Sought: the strain along [100] under uniaxial stress at which Zr6CN5 (P2/m) has a volume per atom of 12.109 Å³, within 0.010 Å³. Calculations with PBEsol in VASP. Of all settings, only 0, +1.2, +2.4 and +3.6 % can be used for runs.

At +3.6 % the value is 12.189 Å³. As stretching a crystal usually gives it more volume, a value that is too high points to +1.2 %. That run gives 12.041 Å³.

By a straight line through the last two runs, the target lies at about +2.3 %. Run at +2.4 %, the nearest available: 12.114 Å³. That matches 12.109 Å³ within tolerance, and the search stops here, after three runs.